I want to find the biaxial strain in the (0001) plane at which GeO2 (P3_121) has a birefringence of 0.0373, within 0.0020. For this I use r2SCAN in the unnamed plane-wave code. For this question I work with the settings -3, -1.5, 0, +1.5 and +3 % only, because those are the ones at which a run can be done.

To start, I take -3 % and get 0.0452.

My first run used a setting at one end of the range, and the value came out too high. That leaves settings on one side only, so I try -1.5 % next, which gives 0.0366. This is close enough to the target of 0.0373, and the search ends after two runs.